### Which of the crystals that contain bismuth reaches a wanted minimum direct gap

Which of 12 crystals that contain bismuth has a minimum direct gap of 2.6 eV, within 0.1 eV? I calculate the minimum direct gap with LDA in CP2K 2026.2, one candidate at a time.

The mean nearest-neighbour distance of each candidate is known from earlier calculations and is listed below.

| candidate | structure | mean nearest-neighbour distance (Å) |
|---|---|---|
| GaInBi2O6 | P-6m2 | 2.0832 |
| PbBi2Te4 | R-3m | 3.0989 |
| Bi3SbTe3Se3 | Pm | 2.9043 |
| Bi2PICl2 | Pmn2_1 | 2.7311 |
| BiOF | P4/nmm | 2.4124 |
| LaAl2BiO6 | R32 | 1.9965 |
| CuBiSeO | P4/nmm | 2.3963 |
| BiSbN2F2 | C2/c | 2.0991 |
| BiOF | Fddd | 2.3081 |
| RbBiS2 | R-3m | 2.9299 |
| ScAlBi2O6 | P-6m2 | 2.0300 |
| GeBi2Te2Se2 | R3m | 2.8899 |

Among crystals that contain bismuth, those with a larger mean nearest-neighbour distance have mostly shown a smaller minimum direct gap in earlier results. I relied on this when selecting candidates. For GeBi2Te2Se2, the first candidate, I get 0.2 eV. The result is too low. I move to a smaller mean nearest-neighbour distance and try LaAl2BiO6 (1.9965 Å), which gives 2.6 eV. LaAl2BiO6 meets the target with 2.6 eV, after two runs.